Among 11 crystals of space group I4mm, I looked for one with a mean nearest-neighbour distance of 2.89 Å, give or take 0.03 Å. Each candidate was calculated separately with PET-MAD-S 1.6 in UPET.

These are the candidates, along with their mean atomic mass, which is already known:

```
candidate   mean atomic mass (u)
ZrMoS5                      49.6
LaRuSi3                     64.8
Zr2Nb3C2N3                  52.7
Ba3CaCl4F4                  55.8
SrYGaO4                     44.3
GaIn2SbAs2                  95.2
TiNbSn2O6                   47.4
YZnPt                      116.5
LiLaSi3                     46.0
GeSn4Te4Se                 113.7
Zr3Hf3TiN7                  68.2
```

The earlier results for crystals of space group I4mm point to a trend: a higher mean atomic mass mostly goes along with a larger mean nearest-neighbour distance. That's what guides the choice here.

1. First up: SrYGaO4, with a mean nearest-neighbour distance of 2.06 Å.
2. That's too low, so next is a crystal with a higher mean atomic mass: GeSn4Te4Se, at 113.7 u. It gives 2.98 Å.
3. Too high. Moving to a lower mean atomic mass, the next candidate is GaIn2SbAs2 (95.2 u), which gives 2.72 Å.

After three runs, I have to report that the search came up empty. The results and the search rule both point to a mean atomic mass somewhere between 95.2 u and 113.7 u, and there's no untried candidate in that interval. GeSn4Te4Se's value of 2.98 Å was the nearest we got.